### Which share of P replaced by C gives MoP (WC type) the wanted heat capacity at 300 K

The question is at which share of P replaced by C the heat capacity at 300 K of MoP (WC type) reaches 17.46 J/(K·mol of atoms), within 0.20 J/(K·mol of atoms). I answered it with PBEsol calculations in VASP 6.6.1. The setup allows runs at 0, 33.3, 66.7 and 100 % and at no other settings.

The first setting is 66.7 %. The result is 19.36 J/(K·mol of atoms). The value lies above the target. To learn which way to go, a second run was made at 33.3 %, giving 20.78 J/(K·mol of atoms). Since that step went the wrong way, the next setting is 100 %, on the other side, giving 17.43 J/(K·mol of atoms). The result is within the tolerance. The search is finished after three runs.